## Biaxial strain in the (10-10) plane as a means to set the maximum atomic spin moment of VMoCl6 (P-31m)

This section finds the biaxial strain in the (10-10) plane at which VMoCl6 (P-31m) has a maximum atomic spin moment of 1.431 μB, within 0.004 μB. The runs use rVV10 in the unnamed code. Runs are available only at -2, -1, 0, +1 and +2 %.

The first run, at 0 %, gives 1.439 μB.

The result is too high, but one run cannot show which way to move. A second run at +2 % gives 1.550 μB.

Moving this way made the value worse. So -1 %, on the other side, is tried next. It gives 1.417 μB.

Between -1 % and 0 % there is no further setting. The target of 1.431 μB falls between their results, but neither lies within the tolerance. So the search stops here. The closer one is 0 %, giving 1.439 μB. A linear estimate places the target at about -0.4 %.